At which biaxial strain in the (001) plane does the density of ZrNbF6 (Fm-3m) reach 3.21 g/cm³, within 0.02 g/cm³? We answer this with PBE calculations in SIESTA. The available settings are -3, -1.5, 0, +1.5 and +3 %. Runs at any other setting are not possible.

The first setting is 0 %. It gives 3.40 g/cm³.

From physics we know that stretching a crystal usually lowers its density. The current value is too high, so we move to +3 %. The result is 3.22 g/cm³. This meets the target. The search is over after two runs.